This search determines the pressure that brings the mean nearest-neighbour distance of Re (hcp) to 2.704 Å (tolerance 0.002 Å). Each run is an r2SCAN calculation in GPAW 26.7.0. Runs are available only at 0, 5, 10 and 15 GPa.

The first run, at 0 GPa, gives 2.737 Å. The result so far is too high. Since pressure usually brings the atoms closer together, the next run uses 10 GPa, which gives 2.715 Å. A straight line through the last two runs reaches the target at about 15.0 GPa. The nearest available setting, 15 GPa, gives 2.705 Å. The result matches the target of 2.704 Å within the tolerance, so the search stops after three runs.